Share of Te replaced by Se as a handle on the electron affinity of BiSbTe3 (single layer)

Using PBE in GPAW 26.7.0, we vary the share of Te replaced by Se for BiSbTe3 (single layer) until its electron affinity comes to 4.435 eV, within 0.030 eV. We can run the calculations at 0, 50, 83.3 and 100 %, and at no other settings.

We start at 100 % and obtain 5.008 eV. An extreme setting was used first, and the result was too high. The remaining candidates all lie on one side of it. Next is 50 %, with a result of 4.859 eV. Still short of the target, so we move on to 0 %, which gives 4.425 eV. This meets the target of 4.435 eV within the tolerance, so no further runs are needed. In total the search took three runs. If we interpolate between the runs, 4.435 eV itself corresponds to about 1.2 %.